## Si2GeSnO8 (P3): adjusting biaxial strain in the (0001) plane to reach a set volume per atom

Runs with PBE+D3 in CP2K 2026.2 search for the biaxial strain in the (0001) plane that brings the volume per atom of Si2GeSnO8 (P3) to 18.484 Å³, within 0.040 Å³. The available settings are 0, +0.8, +1.6 and +2.4 %, and nothing in between can be run.

Starting at 0 % yields 17.762 Å³. The value so far is too low. Since stretching a crystal usually gives it more volume, the next setting is +0.8 %. It gives 17.997 Å³. From the last two runs, a linear estimate gives roughly +2.46 %. +2.4 % is the nearest setting on offer, and it yields 18.475 Å³. Here the search ends, since the result is within the tolerance.